Which of 11 crystals that contain carbon has a formation energy of -0.508 eV/atom, within 0.080 eV/atom? We calculate the formation energy one candidate at a time with LDA in SIESTA. Previous calculations supply the volume per atom for all candidates. We list them here.

```
candidate     structure  volume per atom (Å³)
NbVSiC              R3m                 12.48
Ta3CN2            P-6m2                 10.62
CaP2C              R-3m                 25.35
Hf2Nb2MoC5         R-3m                 11.12
ZrPbCO             P3m1                 18.37
TiWCN               R3m                  9.74
Zr2CN              Pmmn                 12.14
ZrTaAlC            P3m1                 15.13
GeSn4C             Imm2                 25.51
TaSbC2              R3m                 17.99
SiC         zinc blende                 10.25
```

Among crystals that contain carbon, a larger volume per atom mostly goes with a higher formation energy, according to earlier results. This guides which candidate we try.

We begin with TaSbC2 and obtain a formation energy of 0.690 eV/atom. Since the value is too high, we try TiWCN, which has a smaller volume per atom (9.74 Å³). It gives -1.074 eV/atom. A straight line through the last two results puts the target at a volume per atom of about 12.39 Å³. Of the crystals left, NbVSiC comes nearest, with 12.48 Å³. It gives -0.478 eV/atom. This crystal meets the target of -0.508 eV/atom, so the search ends after three runs.